# Share of B replaced by Al as a control on the lattice parameter a of BP (zinc blende)

The question here concerns BP (zinc blende): for what share of B replaced by Al is its lattice parameter a equal to 5.49 Å, within 0.05 Å? I address it with PBEsol+D3, as implemented in SIESTA 5.4.2. The available data are limited to the settings 0, 25, 75 and 100 %.

The first run, at 75 %, gives 5.24 Å. As the value is too low and its dependence on the setting is not yet known, I made a second run at 25 %. It gives 4.80 Å. Since the last change took the value further from the target, I went to the opposite side, to 100 %, where the result is 5.47 Å. That is close enough to 5.49 Å, and the search is complete.

All of the runs discussed so far appear in the table that follows, in the order in which I performed them.

```
share replaced (%)  a (Å)
75                   5.24
25                   4.80
100                  5.47
```